Goal: among 9 crystals of space group Imm2, find one whose density is 5.08 g/cm³, allowing 0.40 g/cm³ either way. We run PET-OMat-S in UPET for one candidate at a time.

We already have the mean atomic mass for each candidate, so we list it here:

| candidate | mean atomic mass (u) |
|---|---|
| CrW2MoO12 | 44 |
| CoPtRuSi6 | 58 |
| VIr4W3 | 171 |
| Nb3AsP2 | 69 |
| CrOsW2O12 | 50 |
| TiV3O8 | 27 |
| Pt7Si4 | 134 |
| AlGaCu2O4 | 36 |
| Si3GeSn2 | 66 |

Earlier results for crystals of space group Imm2 show that those with a higher mean atomic mass mostly have a higher density. We use that to pick the next candidate.

The first candidate, Pt7Si4, gives 14.85 g/cm³. To bring the value down, we choose a crystal with a lower mean atomic mass, namely CrW2MoO12 (44 u). The result is 5.23 g/cm³. So this crystal matches within the tolerance, and the search stops here.